Searching among crystals that contain zinc for a chosen band gap

Out of 13 crystals that contain zinc, one is sought whose band gap equals 1.11 eV within 0.10 eV. The band gap is computed candidate by candidate with PBE in Quantum ESPRESSO. For each candidate the mean atomic mass is known in advance, as listed below.

```
candidate	mean atomic mass (u)
Zn2Ga2CdGeO8 (Cm)	41.7
ZnCdTeSe (I-4m2)	96.1
Sc3Zn2InO8 (Cm)	36.3
V2ZnO4 (I4_1/amd)	33.0
ZnCrInFe (P4mm)	72.0
MgZnGe2O4 (Pm)	37.4
ZnO (P4_2/mnm)	40.7
MgZnO2 (P-1)	30.4
Sc2ZnO4 (R3m)	31.3
MgZn4O5 (Cm)	36.6
Zn3CdSe4 (R3m)	78.1
MgZn3Si4N8 (P1)	27.8
MgZn2GeO4 (P-42m)	36.5
```

For crystals that contain zinc, the band gap has mostly decreased as the mean atomic mass increased in earlier results. The choice of the next candidate follows this pattern.

For the first candidate, Sc3Zn2InO8, the band gap is 2.26 eV.

The result is above the target. Moving to a higher mean atomic mass leads to ZnCrInFe, whose mean atomic mass is 72.0 u. The calculation gives 0.00 eV.

This result is too low. A crystal with a lower mean atomic mass is taken next. This is Zn2Ga2CdGeO8, with a mean atomic mass of 41.7 u, and it gives 0.70 eV.

Too low a value calls for a lower mean atomic mass. The candidate MgZn2GeO4, with 36.5 u, is calculated next and gives 1.12 eV.

This crystal meets the target of 1.11 eV within the tolerance. Four runs were needed in total.